Na3Ag2F5 (Immm): uniaxial stress against strain along [001] under uniaxial stress

For Na3Ag2F5 (Immm), the uniaxial stress depends on the strain along [001] under uniaxial stress. Using PBE in GPAW, we search for the strain along [001] under uniaxial stress that gives -0.9 GPa, within 0.1 GPa. Consider only -2, -1, +1 and +2 %, since runs at any other setting are not possible here.

Start with -1 %. The result is -0.5 GPa. With the value too high, the next setting is chosen on the side indicated by the fact that more stretching needs more tensile stress. This is -2 %, and the result is -0.9 GPa. The value is accepted. In total, two runs were made.